The question is at which share of S replaced by Se the band gap of GaAg2BS4 (I-4) comes to 1.035 eV, within 0.020 eV. It is settled by LDA calculations run in CP2K. Runs are possible only at 0, 25, 50, 75 and 100 %.

A first calculation at 0 % yields 1.515 eV. The first run used an extreme setting and gave a value that is too high, so only settings on one side remain. Next is 25 %, which gives 1.371 eV. Drawing a straight line through the last two results puts the target near 83 %. Next run at 75 %, the nearest available, gives 1.038 eV. The search ends with this run, as the result lies within the tolerance.